# Which of the crystals that contain silicon has the wanted formation energy

We searched 11 crystals that contain silicon for one with a formation energy of 1.116 eV/atom, within 0.100 eV/atom, computing the formation energy of each candidate in turn with PBEsol in Quantum ESPRESSO 7.5. The table gives the known mean atomic mass of every candidate.

```
candidate  structure  mean atomic mass (u)
SiPbAs2         P3m1                 96.28
Si3GeO8         P312                 23.74
Si3Ge3N8          C2                 29.59
CrCdSi            C2                 64.16
LaScSi2O7         C2                 32.00
TiIrSi2       Pmc2_1                 74.06
TaCoNiSi2      I-4m2                 70.95
W5Si9Ge         Imm2                 82.97
SiSnC2           R3m                 42.70
TiPdSi2         Pmmm                 52.61
SiGePb4C2         Pm                119.19
```

In earlier results for crystals that contain silicon, the formation energy was mostly higher where the mean atomic mass was higher. The search uses this as a guide.

The first candidate is TaCoNiSi2, whose formation energy comes out as −0.543 eV/atom.

The result is under the target, so the next choice was SiGePb4C2, with its higher mean atomic mass of 119.19 u. It gives 1.065 eV/atom.

This is within the tolerance, so the crystal sought has been found after two runs.